Target: a density of 4.745 g/cm³ for GaAlN2 (P3m1), within 0.004 g/cm³. Setting varied: strain along [0001] under uniaxial stress. Method: revPBE+D3(BJ) in Quantum ESPRESSO. Values are available at 0, +1, +2 and +3 %. Other settings have no entries.

We start at 0 %. This gives 4.771 g/cm³.
Because stretching a crystal usually lowers its density, a value that is too high calls for a move to +1 %. The run with +1 % gives 4.742 g/cm³.
This matches the target of 4.745 g/cm³ within the tolerance. The search stops after two runs.
By interpolation between the runs, the value 4.745 g/cm³ lies at about +0.90 %.